The task here is to pick out, from 16 arsenic-doped crystals, one with a maximum gap near the Fermi level of 1.363 eV to within 0.100 eV. The maximum gap near the Fermi level is calculated one crystal after another, using PBEsol in Quantum ESPRESSO 7.5.

From earlier calculations, the change in volume per atom of each candidate is already known:

```
candidate  crystal structure                                                                 defect  change in volume (%)
Cd3Te2Se                P3m1                                             As-doped, cell of 36 atoms                  −0.4
ZrSiC2                   R3m                                             As-doped, cell of 28 atoms                   3.6
CdSe                wurtzite                                             As-doped, cell of 36 atoms                  −0.2
Li5GaTeN2             P4/mmm                                             As-doped, cell of 36 atoms                  −2.7
Zn6Se5S                   Cm                                             As-doped, cell of 24 atoms                  −0.4
TiSiC2                  P3m1                                             As-doped, cell of 48 atoms                   2.9
Cd4TeS3                P-43m                                             As-doped, cell of 32 atoms                   0.5
ZnS                   P6_3mc                                             As-doped, cell of 48 atoms                   0.6
SiO2                      C2                                             As-doped, cell of 36 atoms                   0.6
CsAuTe                  Pmma    As-doped, −2.4% biaxial strain in the (001) plane, cell of 24 atoms                   0.0
NbPO5                 P4/nmm                                             As-doped, cell of 28 atoms                   1.9
AlN              zinc blende                                             As-doped, cell of 32 atoms                   5.4
TiP2O7                  Pa-3                                             As-doped, cell of 40 atoms                   0.5
Zr2SN2                  C2/m  As-doped, +2.4% biaxial strain in the (11-20) plane, cell of 35 atoms                   0.1
Si5Ge                   P2/m                                             As-doped, cell of 24 atoms                  −0.3
BaCd2P2                P-3m1                                             As-doped, cell of 30 atoms                   0.6
```

Among arsenic-doped crystals, a larger change in volume per atom has mostly gone with a larger maximum gap near the Fermi level in earlier results, so the search uses that as a guide.

As-doped TiSiC2 goes first and comes out at 0.963 eV.

The result is below the target, so the next candidate should have a larger change in volume per atom. As-doped ZrSiC2 has 3.6 % and comes out at 1.199 eV.

Too low. Going to a larger change in volume per atom, I picked As-doped AlN (5.4 %), which gives 1.367 eV.

So this crystal is the one, and no further candidates need checking.